Which of 9 films with (11-20) faces that contain phosphorus has a minimum direct gap of 1.0 eV, within 0.1 eV? We calculate the minimum direct gap for one candidate at a time, with PBEsol in VASP 6.6.1. Earlier calculations supply one number per candidate: its mean nearest-neighbour distance. The table gives these numbers.

| candidate | crystal structure | film | mean nearest-neighbour distance (Å) |
|---|---|---|---|
| AlInP2(11-20) | R3m | 8.0 Å | 2.3878 |
| Al3In2P5(11-20) | R3m | 4.0 Å | 2.3547 |
| In5Sb3AsP(11-20) | R3m | 6.7 Å | 2.6819 |
| Al4GaAs2P3(11-20) | R3m | 5.9 Å | 2.3719 |
| RbBa2PCl2(11-20) | P-6m2 | 6.7 Å | 3.0593 |
| Na4HgP2(11-20) | R-3m | 7.5 Å | 2.6231 |
| InBP2(11-20) | R3m | 3.6 Å | 2.0364 |
| GaIn4As3P2(11-20) | R3m | 6.3 Å | 2.5284 |
| In2PN(11-20) | R3m | 7.6 Å | 2.2148 |

A rule of thumb guides the next pick. In earlier results for films with (11-20) faces that contain phosphorus, those with a larger mean nearest-neighbour distance mostly have a smaller minimum direct gap. The first candidate is In5Sb3AsP(11-20). Its minimum direct gap comes out at 0.5 eV. To bring the value up, we need a smaller mean nearest-neighbour distance. AlInP2(11-20) has 2.3878 Å and gives 1.7 eV. A linear estimate puts the ideal mean nearest-neighbour distance at about 2.5594 Å. Among those left, GaIn4As3P2(11-20) is nearest with 2.5284 Å. It gives 0.7 eV. The search has not found the crystal it was after. Its mean nearest-neighbour distance should be between 2.3878 Å and 2.5284 Å, judging by the results so far and by the rule that steered the search. None of the candidates not yet tried lies there. The nearest result was for GaIn4As3P2(11-20), at 0.7 eV.